This section locates, by PBE calculations in VASP 6.6.1, the strain along [010] under uniaxial stress for which the band gap of Si2N2O (Cmc2_1) equals 4.862 eV within 0.005 eV. Calculations are available only at 0, +1, +2 and +3 %.

The first run, at 0 %, gives 4.921 eV. The first run sat at the edge of the available settings and exceeded the target. The search therefore moved inward to +2 %, where the result was 4.864 eV. This result lies within the tolerance, which ends the search after two runs.